The formation energy should be -1.8215 eV/atom, within 0.0300 eV/atom. Candidates: 11 crystals that contain titanium, calculated in turn with PET-OMAD-S in UPET 0.3.1. The candidates and their mean nearest-neighbour distances, as found in earlier calculations, are as follows.

| candidate | structure | mean nearest-neighbour distance (Å) |
|---|---|---|
| ZrTiSi2Ge2 | F222 | 2.6372 |
| Ti2VPd3Ge3 | Amm2 | 2.5232 |
| ZrTi3Si4 | Pmm2 | 2.6148 |
| Ti4NbN5 | R-3m | 2.1100 |
| TiCuRhW | P4mm | 2.5953 |
| TiHgPd2 | Heusler | 2.7476 |
| ZrTiTa2W2 | Pmma | 2.7480 |
| Ti3Al6CuPt2 | Imm2 | 2.6709 |
| Zr3Ti2VC6 | C2/m | 2.1862 |
| Zr2TiC3 | Immm | 2.2466 |
| Ti3Sb | Pm-3n | 2.6518 |

Among crystals that contain titanium, a larger mean nearest-neighbour distance has mostly gone with a higher formation energy in earlier results. The search uses this to pick candidates.

First candidate: ZrTi3Si4, formation energy -0.6024 eV/atom. To bring the value down, Zr3Ti2VC6 is chosen for its smaller mean nearest-neighbour distance (2.1862 Å). Result: -0.8133 eV/atom. Too high, so a crystal with a smaller mean nearest-neighbour distance is next: Ti4NbN5 (mean nearest-neighbour distance 2.1100 Å). It gives -1.8102 eV/atom. That is within the tolerance around the target of -1.8215 eV/atom, so this crystal is the answer. The search took three runs.